## Finding a target volume per atom among crystals of space group R3m

Among 13 crystals of space group R3m, one with a volume per atom of 18.16 Å³, within 0.80 Å³, is sought. Calculations use r2SCAN in VASP, for one candidate at a time.

The mean atomic mass of each candidate is already known. The table lists it.

| candidate | mean atomic mass (u) |
|---|---|
| Al7Sb2As2P3 | 48.23 |
| TaWSiC | 101.22 |
| Al7As5P2 | 44.67 |
| NbSi6C7 | 24.68 |
| MgSc2O4 | 25.46 |
| Ti4Co7Si3Ge3 | 53.30 |
| V6BiSb3 | 87.99 |
| AlGaIn2Sb4 | 101.67 |
| TiVSi | 42.30 |
| Al2Ga3P5 | 41.80 |
| NaGeNO | 31.41 |
| Ga3In2Sb5 | 104.76 |
| HfTa2Nb2Si5 | 86.66 |

Earlier work on crystals of space group R3m shows a trend. A higher mean atomic mass mostly comes with a larger volume per atom. The next candidate is chosen with this in mind.

HfTa2Nb2Si5 is calculated first. It gives 17.35 Å³. Since the result is too low, V6BiSb3 comes next. Its mean atomic mass of 87.99 u is higher. The calculation gives 18.02 Å³. This is the crystal that was looked for. The search took two runs.